I search 11 crystals with the wurtzite structure for a band gap of 2.04 eV, allowing 0.20 eV. One candidate at a time, I compute the band gap with PBEsol in FLEUR MaX-R8.1. I took the crystal structures from earlier relaxations with LDA.

For every candidate the mean atomic mass is known beforehand:

| candidate | mean atomic mass (u) |
|---|---|
| AlSb | 74 |
| AlP | 29 |
| MgS | 28 |
| ZnS | 49 |
| HgS | 116 |
| AlAs | 51 |
| BN | 12 |
| GaN | 42 |
| SiGe | 50 |
| AlN | 20 |
| InN | 64 |

Among crystals with the wurtzite structure, a higher mean atomic mass has mostly gone with a smaller band gap in earlier results, and this guides my choice.

1. My first choice is AlSb, which gives 1.03 eV.
2. To bring the value up I need a lower mean atomic mass, so I calculate SiGe (50 u) and find 0.33 eV.
3. The result for SiGe moved away from the target, against the rule of thumb. So the mean atomic mass is not all that counts, and I continue the search. Since that falls short, I pick AlN, with the lower mean atomic mass of 20 u. Its result is 4.28 eV.
4. I draw a straight line through the last two results. It meets the target at a mean atomic mass near 37 u, so I take GaN, with 42 u, and get 2.05 eV.

This is the crystal I was looking for, found after four runs.